For InSb (zinc blende), the pressure that brings the lattice parameter a to 6.3594 Å within 0.0200 Å was sought through calculations with PBE in GPAW. No settings other than 0, 2, 4, 6 and 8 GPa can be used in the calculations.

The calculation at 0 GPa, the first of the series, gave 6.6086 Å. The result up to this point was too high. This, together with the fact that pressure usually shortens the lattice parameters, led to 4 GPa being calculated next, and 6.4228 Å was obtained. According to a straight line through the two latest results, the target lies at about 5.4 GPa. At 6 GPa, the nearest possible setting, 6.3510 Å was obtained. As this falls within the tolerance, no further settings were examined.